The search covers 9 crystals that contain oxygen, and ends when a candidate with a Debye temperature of 226.0 K, within 20.0 K, is found. Each SevenNet-l3i5+D3(BJ) calculation is done in SevenNet 0.13.0. Known values of mean atomic mass for the candidates are as follows.

```
candidate              mean atomic mass (u)
Na2TaNbO6 (R3)                           42
TiSiO4 (Cmmm)                            23
Sr3TaGa3Si2O14 (P321)                    41
KAuO2 (P2_1/c)                           67
Ca8Bi3AsO2 (Amm2)                        75
CdPdO3 (Cc)                              53
NaLiAl2O4 (C2/m)                         18
BaSrHfTiO6 (Pmm2)                        55
Zn2AlAgO4 (I-42m)                        41
```

In earlier results for crystals that contain oxygen, those with a higher mean atomic mass have mostly had a lower Debye temperature. This trend, which holds for crystals that contain oxygen, is used to guide the choice.

1. First, BaSrHfTiO6 is calculated: 501.9 K.
2. As the result is too high, the search moves to a higher mean atomic mass, choosing Ca8Bi3AsO2 (75 u). This gives 205.0 K.
3. The value is below the target. The next candidate has a lower mean atomic mass: KAuO2, at 67 u, which gives 232.9 K.

That matches the target of 226.0 K, and the search stops after three runs.